# Maximum zone-centre phonon frequency without LO shift of Si3Ge (P2/m) as a function of biaxial strain in the (001) plane

For Si3Ge (P2/m), we searched for the biaxial strain in the (001) plane at which the maximum zone-centre phonon frequency without LO shift equals 490.1 cm⁻¹ to within 0.8 cm⁻¹, using PBEsol as implemented in GPAW. The setting can take only the values 0, +0.8, +1.6 and +2.4 %, and no other values were available for the calculations.

A first run at 0 % gives 495.1 cm⁻¹.

Because the first run was made at an extreme setting and its value came out too high, the search can move in one direction only. With +0.8 %, the result is 489.9 cm⁻¹.

The result falls within the tolerance, which completes the search after two runs.